The target was a density of 4.6 g/cm³, within 0.1 g/cm³. The candidates were 14 crystals that contain sulfur. I calculated one at a time, with PET-MAD-S 1.6 in UPET.

For guidance I used the mean atomic mass, which is known for all of them:

```
candidate        mean atomic mass (u)
SrS2 (I4/mmm)                    50.6
SrMgS2 (P4/mmm)                  44.0
AlGaS3 (C2/m)                    38.6
WSO2 (P4/mmm)                    62.0
Zn3SeS2 (P3m1)                   56.5
ZnS (P6_422)                     48.7
ZnPbS2 (R-3m)                    84.2
Ca4SO3 (Pm-3m)                   30.0
ZnCd2TeS2 (Cm)                   80.3
LiSbS2 (R-3m)                    48.2
SbAsTe2S (C2/m)                  96.8
Al2GaInS6 (R3)                   43.1
MgZnSeS (P3m1)                   50.2
PbSeS (P4/mbm)                  106.1
```

The choice follows a trend seen for crystals that contain sulfur: where the mean atomic mass is higher, the density is mostly higher too.

The first run was for ZnCd2TeS2. It gave a density of 5.1 g/cm³. The result was above the target. So I went to a lower mean atomic mass and chose WSO2 (62.0 u). That gave 6.1 g/cm³. The result for WSO2 moved away from the target, against the rule of thumb. So mean atomic mass isn't all that counts. I carried on with the search. Being too high, this points towards a lower mean atomic mass. The candidate AlGaS3, with a mean atomic mass of 38.6 u, gives 3.4 g/cm³. A linear estimate from the last two results points to a mean atomic mass near 49.0 u. The closest remaining candidate is ZnS (48.7 u). The result was 4.6 g/cm³. This one fits, so I stopped here.